# Finding the biaxial strain in the (10-10) plane that gives Li6AsP (P-6m2) the wanted mean nearest-neighbour distance

Here the target is a mean nearest-neighbour distance of 2.510 Å for Li6AsP (P-6m2), within 0.003 Å, and the quantity we vary is the biaxial strain in the (10-10) plane. Calculations are done with SCAN in VASP. Keep in mind that calculations are available only at 0, +1.5, +3 and +4.5 %, so the answer has to be one of these settings.

The first run, at 0 %, gives 2.493 Å. So far the result is too low. Recall that stretching a crystal usually moves its atoms apart. Following that, we try +3 % next and obtain 2.529 Å. A straight line through the last two runs reaches the target at about +1.4 %. The nearest available setting is +1.5 %, which gives 2.510 Å. This is within the tolerance, so the search stops here.

All runs discussed so far are collected below in the order in which they were made.

| strain (%) | mean nearest-neighbour distance (Å) |
|---|---|
| 0 | 2.493 |
| 3 | 2.529 |
| 1.5 | 2.510 |